Among 11 crystals that contain silver, a crystal with a density of states near the Fermi level within 0.020 states/eV per atom of 0.225 states/eV per atom is sought. Each candidate is calculated in turn with optB88-vdW, using CP2K 2026.2. All calculations start from structures relaxed with r2SCAN.

The table below gives the known mean atomic mass of every candidate.

| candidate | mean atomic mass (u) |
|---|---|
| Ag2HN (R3m) | 58 |
| In2Ag2Au3Sn3 (Pm) | 139 |
| Al3Ag (Pmmm) | 47 |
| AgB (P6_3/mmc) | 59 |
| ZnCuAgPt (Pmm2) | 108 |
| AgAuPd4Sn4 (Pm) | 121 |
| InAg7AuSn (Pm) | 119 |
| InAg (C2/m) | 111 |
| AgW3 (Immm) | 165 |
| AgPtBi2 (P-3m1) | 180 |
| Y4InAgHg2 (R-3m) | 122 |

Since earlier results for crystals that contain silver mostly pair a higher mean atomic mass with a higher density of states near the Fermi level, the candidates are chosen accordingly.

We start with AgPtBi2, which gives 0.365 states/eV per atom.

The result exceeds the target. The next candidate therefore has a lower mean atomic mass: AgW3 (165 u), which gives 0.678 states/eV per atom.

AgW3 does not follow the expected trend: its result moved away from the target. Other factors besides the mean atomic mass matter, and further candidates are calculated. Being above the target, this calls for a lower mean atomic mass. ZnCuAgPt, at 108 u, gives 0.294 states/eV per atom.

This is too high, so a crystal with a lower mean atomic mass is next: AgB, with a mean atomic mass of 59 u. It gives 0.228 states/eV per atom.

The crystal matches the target value 0.225 states/eV per atom within the tolerance, which ends the search.